Which of 12 crystals of space group Fm-3m that contain oxygen has a transverse speed of sound of 4.552 km/s, within 0.050 km/s? To find out, we calculate the transverse speed of sound for one candidate after another with PBEsol in SIESTA.

The mean atomic mass is already known for every candidate and is listed below.

| candidate | mean atomic mass (u) |
|---|---|
| BaSrZr2O6 | 50.3 |
| Ba2TaRuO6 | 65.3 |
| K2TaNbO6 | 44.8 |
| Ca2TaAlO6 | 38.4 |
| Ba2YBiO6 | 66.9 |
| Ba2YNbO6 | 55.2 |
| Ba2TaAlO6 | 57.9 |
| Ba2TiPbO6 | 62.6 |
| Ba2ZrPbO6 | 66.9 |
| BaSrTa2O6 | 68.3 |
| Ca6SiGeO2 | 37.3 |
| CsRbSb2O6 | 55.8 |

Since earlier results for crystals of space group Fm-3m that contain oxygen show that those with a higher mean atomic mass mostly have a lower transverse speed of sound, we let the mean atomic mass guide which candidate comes next. The search begins with Ba2TaRuO6, at 3.516 km/s. Below target. A candidate with a lower mean atomic mass is taken: Ca2TaAlO6, mean atomic mass = 38.4 u, giving 4.576 km/s. This crystal therefore fulfils the search, which ends after two runs.